## Screening crystals that contain calcium for a target band gap

In this exercise, we search 14 crystals that contain calcium for one with a band gap of 6.36 eV, to within 0.20 eV. Each candidate is calculated separately with PBEsol in GPAW.

Earlier calculations give the volume per atom of each candidate, listed in the table below.

```
candidate,structure,volume per atom (Å³)
CaMgF4,P4/mmm,11.672
CaHfMoO6,F-43m,13.645
CaZrO3,I4/mcm,12.954
SrCaPb2O6,P4/mmm,14.855
CaAl2S4,spinel,20.754
CaMgO4,P2_1/c,11.056
CaF2,Pnnm,15.730
SrCa,Pmmn,45.926
Ca3MgTe8,R-3,32.859
CaAlGe,P-6m2,22.427
Na2CaSe2,Ibam,29.673
CaGa,Cmcm,24.990
SrCaGe,Pnma,29.816
CaTi2S4,P2/m,19.195
```

For crystals that contain calcium, a larger volume per atom mostly goes with a smaller band gap, according to earlier results. This helps us decide which candidate to try. Starting with CaTi2S4, we get a band gap of 0.00 eV. That is too low, so the next candidate should have a smaller volume per atom: CaMgF4, with 11.672 Å³. It gives 6.23 eV. The calculation for CaMgF4 gives 6.23 eV, which meets the target. We needed two runs.